**Which of the crystals of space group P-4 has the wanted shear modulus**

We have 8 crystals of space group P-4 and want one whose shear modulus is 49.87 GPa, plus or minus 0.40 GPa. One candidate at a time, we calculate it with PET-MAD-S 1.6 in UPET 0.3.1.

So before starting, here is the mean nearest-neighbour distance of each candidate, as found in earlier calculations.

| candidate | mean nearest-neighbour distance (Å) |
|---|---|
| NaLi3Ga4S8 | 2.3415 |
| AlCuSeS | 2.3252 |
| TlCuSeS | 2.4032 |
| ZnCu2SnSe2S2 | 2.3597 |
| Ta3VO10 | 1.7919 |
| InCuSeS | 2.3906 |
| Ta3VS10 | 2.2089 |
| GaCuSeS | 2.3331 |

Earlier results for crystals of space group P-4 show that those with a larger mean nearest-neighbour distance mostly have a lower shear modulus. That gives us a way to choose the next candidate. Let's begin with AlCuSeS. Its shear modulus is 31.25 GPa. The value is below the target, so we move to Ta3VO10, with its smaller mean nearest-neighbour distance of 1.7919 Å. It gives 49.74 GPa. This is close enough to the target of 49.87 GPa, so the search can stop with this crystal.